We ask which of 13 crystals that contain magnesium has a minimum direct gap of 1.290 eV, within 0.080 eV. The minimum direct gap is calculated with PBEsol in the unnamed code, one candidate at a time.

Earlier calculations provide the formation energy for all of the candidates, summarised in the table that follows.

| candidate | structure | formation energy (eV/atom) |
|---|---|---|
| MgTe3 | P-42_1m | -0.2301 |
| Mg3N2 | P6_3/mmc | -0.7473 |
| Ba2MgS3 | P-3m1 | -1.8307 |
| Mg3Te2Se | P3m1 | -0.9348 |
| MgZnHgTe3 | Imm2 | -0.4386 |
| Mg2AlAgS4 | I-42m | -1.1027 |
| MgPb5Te3Se3 | P3m1 | -0.3511 |
| Mg4Si2GeSnN8 | P1 | -0.8879 |
| MgSnSe3 | R-3 | -0.6553 |
| MgGaInO4 | Imma | -2.0427 |
| Mg3CdSiSnO8 | R3m | -2.2515 |
| MgZrAl2O6 | P4/mmm | -2.7503 |
| Mg2Zn3Te5 | R3m | -0.5517 |

Earlier results give a useful pointer here: among crystals that contain magnesium, those with a higher formation energy tend, in most cases, to have a smaller minimum direct gap.

We begin with Ba2MgS3, for which the calculation gives 2.316 eV. Being above the target, this result leads us to Mg3N2, which has a higher formation energy of -0.7473 eV/atom. The calculation returns 1.328 eV. That crystal meets the target within the tolerance, so the search concludes here, having taken two runs.